# Locating a required effective hole mass among crystals that contain strontium

Which of these 9 crystals that contain strontium reaches an effective hole mass of 1.51 mₑ, within 0.05 mₑ? Candidates are calculated singly with LDA in GPAW 26.7.0. The structures had been relaxed beforehand with a different method, PBE.

Start from band gap, known for each candidate from earlier calculations.

```
candidate           band gap (eV)
SrPb2Cl6 (I4/mmm)             1.7
SrYGaO4 (I4mm)                3.7
SrMgBr4 (R-3m)                2.3
SrSnSe2 (R-3m)                1.0
SrHfAl2O6 (P-3m1)             2.6
BaSrHf2O6 (Fm-3m)             3.5
Sr3Se2S (P-6m2)               2.1
SrF2 (Pnma)                   6.6
Ba2SrSn3O9 (P-3m1)            0.4
```

Use the trend found earlier for crystals that contain strontium: a larger band gap mostly means a larger effective hole mass.

1. Calculating SrSnSe2 first yields an effective hole mass of 0.33 mₑ.
2. The result is below the target, so we move to a larger band gap and take SrYGaO4, at 3.7 eV. Result: 1.50 mₑ.

Its value matches 1.51 mₑ within the tolerance, so this is the crystal looked for.